At which biaxial strain in the (10-10) plane does the density of SiC (P3m1) reach 3.057 g/cm³, within 0.008 g/cm³? Calculations with PBE in GPAW answer this. Calculations can be done at -1, 0, +1 and +2 % and at no other setting.

Starting at -1 %, the result is 3.210 g/cm³. It is known that stretching a crystal usually lowers its density. With the current value too high, the search continues at +1 %, which yields 3.104 g/cm³.

By a linear estimate from the last two runs, the target lies at about +1.9 %. The next run is at +2 %, the nearest available setting, and gives 3.053 g/cm³. The search ends here, after three runs: +2 % gives 3.053 g/cm³, close enough to 3.057 g/cm³.

For reference, the runs are listed below in the sequence in which they were performed.

```
strain (%)  density (g/cm³)
-1                    3.210
1                     3.104
2                     3.053
```